The question is at which biaxial strain in the (11-20) plane the volume per atom of AlCuSeS (R3m) reaches 21.0 Å³, within 0.1 Å³. We answer it with PBE calculations in the unnamed code. The available runs are at -2.25, -1.5, -0.75 and 0 % only.

The first run, at -1.5 %, gives 20.5 Å³. The current value is too low, and stretching a crystal usually gives it more volume. So the next run uses -0.75 %. The result is 20.7 Å³. A linear estimate through the last two runs points to about +0.38 %. We run the nearest setting, 0 %, and obtain 21.0 Å³. That is within the tolerance, so the search stops here.